## Sr2AlCdBi4 (I-4m2): solving for the biaxial strain in the (001) plane at a wanted mean nearest-neighbour distance

Target: mean nearest-neighbour distance of Sr2AlCdBi4 (I-4m2) equal to 3.2137 Å within 0.0040 Å, varying biaxial strain in the (001) plane. Method PBE, code Quantum ESPRESSO. The setting can only take the values -4.5, -3, -1.5 and 0 %.

At -3 % the result is 3.1826 Å.

The last value is too low, and stretching a crystal usually moves its atoms apart. The next setting is therefore -1.5 %, with a result of 3.2111 Å. The target was 3.2137 Å, and this result is within the tolerance, which ends the search.